Finding the biaxial strain in the (100) plane that gives ZrHf3Si4S4 (I4mm) a chosen in-plane stress

This search looks for the biaxial strain in the (100) plane that gives ZrHf3Si4S4 (I4mm) an in-plane stress of -2.480 GPa, to within 0.400 GPa. Each run is a CHGNet 0.3.0+D3(BJ) calculation in the chgnet package. Runs can be made at -1.6, -0.8, +0.8 and +1.6 % only.

At +0.8 %, the first result is 2.130 GPa. The last result was too high. In general, more stretching needs more tensile stress. This led to -1.6 % as the next setting, with a result of -4.267 GPa. A linear estimate from the last two runs puts the target near -0.93 %. The closest setting is -0.8 %, which gives -2.229 GPa. The result lies within the tolerance. No further runs were needed.